Solving for the shear strain between [001] and [010] at which Ta4NbCr3C4 (Pm) reaches a target mean nearest-neighbour distance

The shear strain between [001] and [010] is varied for Ta4NbCr3C4 (Pm). The aim is a mean nearest-neighbour distance of 2.038 Å, with a tolerance of 0.001 Å. Quantum ESPRESSO computes each run with PBEsol. The available settings are 0, +1.8, +3.6 and +5.4 %. No others can be used.

A run at +5.4 % comes first. It returns 2.034 Å. An extreme setting was tried first. The value there is too low. Only one direction is left open. Setting +1.8 % is run next. It yields 2.044 Å. From the last two runs, a straight line gives about +4.0 %. We take +3.6 %, the nearest setting. It returns 2.040 Å. The settings +3.6 % and +5.4 % are neighbours. The target 2.038 Å lies between their results. Neither result is within the tolerance. The closest is +3.6 %, with 2.040 Å. A straight line between the two results reaches the target at about +4.2 %.

The next table gives each run from this solution in sequence.

| strain (%) | mean nearest-neighbour distance (Å) |
|---|---|
| 5.4 | 2.034 |
| 1.8 | 2.044 |
| 3.6 | 2.040 |